**Which of the crystals that contain hafnium has the wanted maximum zone-centre phonon frequency without LO shift**

This search goes through 13 crystals that contain hafnium to find one with a maximum zone-centre phonon frequency without LO shift of 643 cm⁻¹ within 20 cm⁻¹. Candidates are calculated one by one using PET-OMat-S in UPET.

The table below lists the mean nearest-neighbour distance of each candidate, taken from earlier calculations.

| candidate | structure | mean nearest-neighbour distance (Å) |
|---|---|---|
| Hf2FeAgO6 | R3 | 2.073 |
| ZrHfMo4N6 | C2/m | 2.141 |
| Hf3P4 | I-43d | 2.664 |
| ErHfC4 | Pmmm | 1.899 |
| Hf2TiMoN4 | I4/mmm | 2.176 |
| Hf2TiCN2 | P-3m1 | 2.233 |
| HfTiFe4 | F-43m | 2.561 |
| HfTiN2 | C2/m | 2.159 |
| ZrHfSi2O8 | Pmmm | 1.908 |
| Hf2W3Si10 | C2/m | 2.619 |
| Hf3Fe6Sn2C | P-3m1 | 2.386 |
| HfTiGe | P4/nmm | 2.654 |
| HfFe2PbO6 | R3 | 2.050 |

We can use a trend from earlier results here. For crystals that contain hafnium, those with a larger mean nearest-neighbour distance mostly have a lower maximum zone-centre phonon frequency without LO shift. The search begins with HfTiN2. Its maximum zone-centre phonon frequency without LO shift is 598 cm⁻¹. Since the result is too low, the next candidate should have a smaller mean nearest-neighbour distance. We take Hf2FeAgO6 (2.073 Å) and get 683 cm⁻¹. From a straight line through the last two results, the target should sit at a mean nearest-neighbour distance of about 2.113 Å. ZrHfMo4N6, with 2.141 Å, is the nearest remaining candidate and gives 644 cm⁻¹. We found it: ZrHfMo4N6 comes out at 644 cm⁻¹, within tolerance, after three runs.